## Ga6InAs7 (R3m): pressure required for a given lattice parameter c

Target: a lattice parameter c of 68.297 Å within 0.100 Å for Ga6InAs7 (R3m). Variable: pressure. Calculations: PBEsol, VASP. Runs can be made only at 0, 2, 4, 6 and 8 GPa.

Run 1 (0 GPa): 69.495 Å. The value is too high. Given that pressure usually shortens the lattice parameters, the appropriate next setting is 2 GPa. The run with 2 GPa gives 68.860 Å. By a straight line through the last two points, the target lies at about 3.8 GPa. Next run at 4 GPa, the nearest possible setting, gives 68.311 Å. This is within the tolerance, and the search ends.